One at a time, 11 crystals that contain tin are calculated with PBE0@PBE in GPAW 26.7.0 until one reaches a band gap of 4.25 eV, within 0.10 eV. Before these calculations, all structures had been relaxed with PBEsol.

The candidates and their known mean atomic masses:

```
candidate           mean atomic mass (u)
Si10GeSn (Cm)                         39
Mg2SnF6 (P-62m)                       31
SnSiO4 (P321)                         35
Si3SnO8 (P2/m)                        28
Sr2HfSnO6 (P4/mmm)                    57
Sn2CO6 (C222)                         38
Rb2Sn2Pb2O7 (P-3)                     72
Rb2Sn2O3 (R-3m)                       65
K2Hg3Sn2S8 (C2)                       78
GeSnO4 (Cmmm)                         43
BaZr2SnO6 (Pmm2)                      53
```

In earlier results for crystals that contain tin, those with a higher mean atomic mass mostly have a smaller band gap. The choice of candidate follows this trend. First calculated is K2Hg3Sn2S8: 2.89 eV. This is too low, so the next candidate has a lower mean atomic mass: Rb2Sn2O3, at 65 u. It gives 2.34 eV. For Rb2Sn2O3, the result moved away from the target. The mean atomic mass is only a rough guide, and another candidate comes next. A lower mean atomic mass should raise the result, so GeSnO4 (43 u) follows and gives 3.51 eV. A straight line through the last two results puts the target at a mean atomic mass of about 29 u. Of the remaining candidates, Si3SnO8 comes nearest, at 28 u, and gives 5.73 eV. Drawing a straight line through the two latest points gives a mean atomic mass near 38 u, so Sn2CO6 (38 u) is next. It gives 4.27 eV. This crystal fits the target, and no further candidates are needed.